### Determination of the pressure at which GaAlP2 (P-4m2) attains a specified lattice parameter c

Which pressure gives GaAlP2 (P-4m2) a lattice parameter c of 5.401 Å, to a tolerance of 0.004 Å? Runs with PET-MAD-S 1.6 in UPET settle the question. The available runs are limited to the settings 0, 1.5, 3 and 4.5 GPa.

At 4.5 GPa, the starting point, the result is 5.373 Å. The search has so far produced a value that is too low. Because pressure usually shortens the lattice parameters, it proceeds to 1.5 GPa, where the result is 5.430 Å.

A linear estimate from the last two results places the target near 3.0 GPa. The closest setting that can be used is 3 GPa, which yields 5.400 Å. The result meets the target within the tolerance, and the search stops here, after three runs.